### Tuning the volume per atom of LiBiTeO6 (Imma) by biaxial strain in the (001) plane

I wanted to find the biaxial strain in the (001) plane at which LiBiTeO6 (Imma) had a volume per atom of 15.79 Å³, to within 0.01 Å³, and ran PBEsol calculations in the unnamed plane-wave code to find it. The set of settings open to calculation was 0, +0.5, +1 and +1.5 %, and nothing else.

Starting at 0 %, I got 15.50 Å³. With the result too low, I used the fact that stretching a crystal usually gives it more volume to pick the side of the next step. +0.5 % gave 15.60 Å³. Drawing a straight line through the last two results put the target at roughly +1.45 %, so I ran the closest available setting, +1.5 %. It gave 15.79 Å³. With that run inside the tolerance, the search was complete after three runs.